The question addressed is at which biaxial strain in the (0001) plane the strain normal to the plane of SiC (R3m) comes to -0.163 %, within 0.030 %. It is answered with PBEsol calculations in VASP. Calculations can be carried out at -1.5, -0.75, +0.75 and +1.5 % and at no other settings.

The search is started at +1.5 %, where -0.316 % is obtained.

The value obtained so far is too low. Since a crystal that is stretched in a plane usually gets thinner across it, +0.75 % was run next, and -0.167 % was obtained. The result is close enough to -0.163 %, so the search is ended. In total, two runs were made.